Setting the in-plane stress of Sn5SbAs6 (Cm) by biaxial strain in the (100) plane

For Sn5SbAs6 (Cm), we look for the biaxial strain in the (100) plane that brings the in-plane stress to 0.3 GPa, to within 0.1 GPa, using PBE calculations in the unnamed code. For this, the options are -1, -0.5, +0.5 and +1 %, with nothing outside that list.

We start at +1 %, which gives 0.6 GPa. So far the result is too high, and more stretching needs more tensile stress. That points to -0.5 %, and the run there gives -0.3 GPa. A linear estimate from the last two runs points to about +0.50 %. The closest setting we can use is +0.5 %, and it gives 0.3 GPa. Close enough to 0.3 GPa, so no further runs are needed.